I want to find the biaxial strain in the (100) plane at which Zr2Se3S (Cm) has a volume per atom of 23.00 Å³, within 0.03 Å³. For this, I run LDA calculations in SIESTA. My calculations are restricted to the settings -0.5, 0, +0.5 and +1 %, so I cannot evaluate any value in between.

The first run, at 0 %, gives 22.84 Å³. The result so far is too low. Since stretching a crystal usually gives it more volume, I move to +1 %, which gives 23.20 Å³. A straight line through the last two runs reaches the target at about +0.44 %. The nearest available setting is +0.5 %, which gives 23.02 Å³. The result lies within the tolerance. I end the search after three runs.